The target is a volume per atom of 21.5 Å³, within 0.8 Å³. There are 11 crystals of space group Cm to choose from. Each is calculated in turn with PBE+D3(BJ) in CP2K. For each candidate, the known mean atomic mass is shown in the table.

```
candidate    mean atomic mass (u)
AlInBAs3                       63
As2P5I3                        69
GaIn3Te2Se2                   103
Al2Ga3InN6                     38
GaIn4Sb3As2                   104
AlGa4In3Sb8                   102
Cd6Te3Se2S                    104
GaB4P5                         27
InB5PN5                        22
Ga3AlN4                        37
Bi3Sb5                        154
```

Earlier results for crystals of space group Cm show a trend. Those with a higher mean atomic mass mostly have a larger volume per atom. We use this to guide the choice. First, AlGa4In3Sb8 is calculated. The result is 31.5 Å³. Since the value is too high, we move to a lower mean atomic mass. The candidate is AlInBAs3 (63 u), which gives 21.0 Å³. This crystal is the one we looked for. The search ends here.